Solution sheet: biaxial strain in the (001) plane and the volume per atom of Ti4VCrC4 (C2/m)

We look for the biaxial strain in the (001) plane that brings the volume per atom of Ti4VCrC4 (C2/m) to 10.330 Å³. A deviation of 0.020 Å³ is allowed. The method is GFN1-xTB, in tblite. We can run the calculation at -3.6, -2.4, -1.2 and 0 % only.

We begin at 0 % and get 10.454 Å³. So far the value is too high. Since stretching a crystal usually gives it more volume, we move to -2.4 %. The result is 10.184 Å³. The last two runs give a straight line. It reaches the target at about -1.1 %. We run at -1.2 %, the nearest setting, and get 10.319 Å³. This is within the tolerance of the target value. We stop here after three runs.

The table below lists all runs in the order in which they were made.

| strain (%) | volume per atom (Å³) |
|---|---|
| 0 | 10.454 |
| -2.4 | 10.184 |
| -1.2 | 10.319 |